Among 10 crystals of space group I-42m that contain phosphorus, one with a lattice parameter a of 5.8551 Å is wanted, to within 0.0200 Å. The lattice parameter a is obtained for each candidate in turn with LDA, using GPAW. The search is guided by the mean atomic mass, known for all candidates and given below.

```
candidate  mean atomic mass (u)
In4SbP3                   84.25
Ga3InP4                   55.99
Ga4As3P                   66.83
AlGa3P4                   45.01
In4BiP3                   95.15
In4As3P                   89.38
Al3InP4                   39.96
Al4AsP3                   34.47
Al4As3P                   45.46
In4AsP3                   78.39
```

For crystals of space group I-42m that contain phosphorus, previous results indicate that the mean atomic mass and the lattice parameter a tend to rise together, a higher mean atomic mass mostly accompanying a larger lattice parameter a. The next candidate is chosen with this in mind.

1. The first calculation, for In4As3P, yields 5.9679 Å.
2. This is too high, so the next candidate has a lower mean atomic mass: In4AsP3, with 78.39 u. It gives 5.8685 Å.

This is the crystal sought, as its value is close enough to 5.8551 Å.